### Finding the strain along [001] under uniaxial stress that gives La2Y2N3F3 (Pm) the wanted uniaxial stress

The aim here is to find the strain along [001] under uniaxial stress at which La2Y2N3F3 (Pm) has a uniaxial stress of 1.51 GPa, within 0.20 GPa. The calculations use PBE in VASP 6.6.1. Runs exist for -1.6, -0.8, +0.8 and +1.6 % and for no other settings.

We start at -0.8 %, which gives -0.78 GPa. So far the result is too low. We know that more stretching needs more tensile stress, so the search moves to +0.8 %. That run gives 0.79 GPa. Going by a straight line through the last two runs, the target should be at about +1.53 %. Running at the nearest setting, +1.6 %, gives 1.57 GPa. This is close enough to the target of 1.51 GPa, and the search ends after three runs.